**Setting the minimum direct gap of CsRbPtCl6 (F-43m) by thickness of a film with (110) faces**

At which thickness of a film with (110) faces does the minimum direct gap of CsRbPtCl6 (F-43m) reach 2.12 eV, within 0.02 eV? Calculations with PBE in ABINIT are used to find out. For this, the options are 3.7, 7.4, 11 and 14.7 Å, with nothing outside that list.

The search opens with a run at 14.7 Å. The result is 1.88 eV. Run one used an extreme setting, and its value was too low. That leaves settings on one side only, and 7.4 Å comes next, giving 2.13 eV. This is close enough to 2.12 eV, and the search ends.